Task: find the biaxial strain in the (001) plane at which the volume per atom of Co5Pd (Amm2) reaches 10.98 Å³, within 0.03 Å³. Calculations with PBEsol in VASP. Runs are available only at -1.5, 0, +1.5 and +3 %.

Run 1, at +3 %: 11.58 Å³. Value so far is too high. Since stretching a crystal usually gives it more volume, the next setting is 0 %, which gives 11.16 Å³.

From a linear fit to the last two runs, target near -1.3 %. Closest setting -1.5 % gives 10.97 Å³. The result is close enough to 10.98 Å³. Search ends.